Screening crystals that contain nitrogen for a given density

Question: which of 12 crystals that contain nitrogen reaches a density of 6.42 g/cm³, within 0.20 g/cm³? I compute candidates one by one using r2SCAN in the unnamed code. The mean atomic mass is already known for each candidate, as listed below.

| candidate | mean atomic mass (u) |
|---|---|
| GeSn5N8 (Pm) | 55.6 |
| ScGaN2O8 (P-4) | 22.6 |
| GaIn3N4 (Pm) | 58.8 |
| Sc2AlIn2N5 (R-3m) | 41.7 |
| Hf2NbMoN4 (I-4m2) | 75.2 |
| Zr2TaNbN4 (P-6m2) | 64.0 |
| ScInN2 (R-3m) | 46.9 |
| Ga3InN4 (P6_3mc) | 47.5 |
| TiMo3N4 (Pm-3m) | 49.0 |
| HfW5N6 (P-31m) | 98.5 |
| Hf2ZnIN3 (P4/mmm) | 84.5 |
| Sc3ZrN4 (Pm-3m) | 35.3 |

Earlier results for crystals that contain nitrogen show that those with a higher mean atomic mass mostly have a higher density. I use this to guide the choice.

The first candidate is Sc3ZrN4, and its density comes out as 5.09 g/cm³. Since the value falls short, I move to a higher mean atomic mass and choose Sc2AlIn2N5 (41.7 u). The result is 6.15 g/cm³. Drawing a straight line through the last two points, I expect the target at a mean atomic mass of roughly 43.3 u. I pick ScInN2 (46.9 u) and get 6.50 g/cm³. This is the crystal I was looking for, so the search ends here.